The density of Ta2O5 (C2/c) is to reach 8.838 g/cm³, within 0.020 g/cm³, by a suitable choice of biaxial strain in the (001) plane. Calculations with r2SCAN in VASP 6.6.1 find it. The search is restricted to -1.2, 0, +1.2 and +2.4 %, since no other settings can be run.

The first run, at 0 %, gives 8.714 g/cm³.

The value is too low. We know that stretching a crystal usually lowers its density, so -1.2 % is the setting to try, and it yields 8.842 g/cm³. The result meets the target 8.838 g/cm³ within the tolerance, so no further run is needed.